# Solution: choosing the strain along [001] under uniaxial stress that gives GeB12C2 (Cm) its wanted minimum direct gap

Sought is the strain along [001] under uniaxial stress that brings the minimum direct gap of GeB12C2 (Cm) to 1.996 eV, to within 0.030 eV, as calculated with PBEsol in VASP 6.6.1. Runs can be done only at -2.4, -1.2, 0, +1.2 and +2.4 %.

A first calculation at 0 % yields 2.245 eV. The result lies above the target. To find the direction, a second run is made at −1.2 %: 2.433 eV.

The straight line through the last two points meets the target near +1.6 %. Next, then, is +1.2 %, with 2.071 eV. The value moved toward the target without reaching it. Going further, to +2.4 %, gives 1.910 eV. Final answer: none of the settings works. The results for +1.2 % and +2.4 %, two neighbouring settings, bracket the target of 1.996 eV, but both lie outside the tolerance. The best is +1.2 %, with 2.071 eV. Linear interpolation reaches the target at roughly +1.8 %.